For Mg3Cu5 (C222), the strain along [001] under uniaxial stress giving a transverse strain of 0.6 % within 0.1 % is sought by calculation (PBEsol, VASP 6.6.1). Available settings for the runs: -2, -1, +1 and +2 %. No other values can be run.

At +2 % the first run gives -0.7 %. The value is too low. A crystal that is stretched in one direction usually shrinks across it, so the search moves to -1 %, which gives 0.3 %.

A linear estimate gives about -1.9 %. Run at -2 %, nearest possible: 0.6 %. The run at -2 % gives 0.6 %, which meets the target. Runs made: three runs.

For reference, the full sequence of runs is tabulated below.

| strain (%) | transverse strain (%) |
|---|---|
| 2 | -0.7 |
| -1 | 0.3 |
| -2 | 0.6 |